Target effective hole mass among crystals that contain potassium

The question here is which of the 11 crystals that contain potassium comes to an effective hole mass of 0.65 mₑ, to within 0.07 mₑ. Calculations are done one candidate at a time, with PBEsol in GPAW.

Previous calculations supply the band gap of each candidate, shown in the table that follows.

| candidate | structure | band gap (eV) |
|---|---|---|
| K2Na2H3Cl | I4/mmm | 2.51 |
| KNaY4Cu2S8 | Amm2 | 0.87 |
| K2LuAgI6 | Fm-3m | 1.99 |
| KAuO2 | P2_1/c | 0.88 |
| K4AgAuSb2 | C2/m | 1.01 |
| CsK3S6 | Cm | 1.29 |
| Rb2K2AlGa3H16 | Fmmm | 0.34 |
| K4HF3 | P4/mmm | 3.59 |
| CsK3SeS5 | Cm | 1.16 |
| KNaTeO3 | P3 | 3.49 |
| K2PtI6 | P4/mnc | 0.84 |

The choice was guided by earlier results for crystals that contain potassium: where the band gap is larger, the effective hole mass is mostly larger as well.

The first candidate is K4AgAuSb2, with an effective hole mass of 1.26 mₑ. Too high. Moving to a smaller band gap, the search takes Rb2K2AlGa3H16, at 0.34 eV, which returns 0.38 mₑ. On a linear estimate the target corresponds to a band gap of about 0.55 eV. Among those left, K2PtI6 lies closest with 0.84 eV. Its result is 0.60 mₑ. This crystal meets the target within the tolerance, and the search finished after three runs.